The question is this. At what share of Na replaced by Li does the band gap of NaCl (rock salt) reach 8.3 eV, within 0.1 eV? We answer it with G0W0@PBE calculations in VASP. The calculations used structures already relaxed with a different method, PBE. Bear in mind that the runs are limited to 0, 25, 50 and 100 %.

We start at 0 %. The result is 7.8 eV.

Starting at an extreme setting gave a value that was too low. Only one direction is now open. The next run uses 25 % and returns 7.9 eV.

Right direction, too small a step. The next run is at 50 %, further on, and gives 8.1 eV.

Closer, but not there yet. Going further, to 100 %, gives 8.7 eV.

The search ends without a match. Results for the neighbouring settings 50 % and 100 % bracket 8.3 eV, but neither is close enough. We keep 50 %, which gives 8.1 eV. A straight line between them meets the target near 67 %.